Screening crystals that contain magnesium by density

Which of 12 crystals that contain magnesium has a density of 4.55 g/cm³, within 0.10 g/cm³? We calculated the density one candidate at a time with revPBE+D3(BJ) in CP2K.

The candidates and their known mean atomic mass are as follows.

| candidate | structure | mean atomic mass (u) |
|---|---|---|
| MgZnO2 | P4/mmm | 30 |
| MgSnS2 | P4/mmm | 52 |
| MgCdS2 | P4/mmm | 50 |
| Mg5Zn2O7 | I4/mmm | 26 |
| La2MgBiO6 | R-3 | 61 |
| Mg5TeSe4 | I-4m2 | 57 |
| MgB2 | P6/mmm | 15 |
| MgPbS2 | P4/mmm | 74 |
| Mg3ZnO4 | R-3m | 25 |
| Mg3ZnO4 | P4/mmm | 25 |
| MgO2 | R-3m | 19 |
| MgO | rock salt | 20 |

Earlier results for crystals that contain magnesium show that those with a higher mean atomic mass mostly have a higher density, which guides the choice among these candidates. Starting with MgZnO2, we obtain 5.22 g/cm³. This is too high, so we turned to a crystal with a lower mean atomic mass: MgO2, whose mean atomic mass is 19 u, gives 3.01 g/cm³. A straight line through the last two results puts the target at a mean atomic mass of about 27 u. Of the remaining candidates, Mg5Zn2O7 (26 u) comes nearest, and it gives 4.50 g/cm³. That is close enough to the target, 4.55 g/cm³, and the search ends with this crystal after three runs.